In this example we search for a value of the biaxial strain in the (0001) plane. At that value, the mean nearest-neighbour distance of HfW3C2 (P6_3/mmc) should be 2.2557 Å, give or take 0.0010 Å. We use WC in GPAW for every run. Only the following settings can be chosen for a run: -2, -1, 0, +1 and +2 %.

Let us start with +1 %. The result is 2.2798 Å.

The current value is too high. Here the physics helps, since stretching a crystal usually moves its atoms apart. The next setting is therefore -1 %. It gives 2.2656 Å.

A straight line through the two latest points crosses the target at roughly -2.4 %. So we go to -2 %, the nearest setting. This gives 2.2558 Å.

This is within the tolerance. So the search stops here.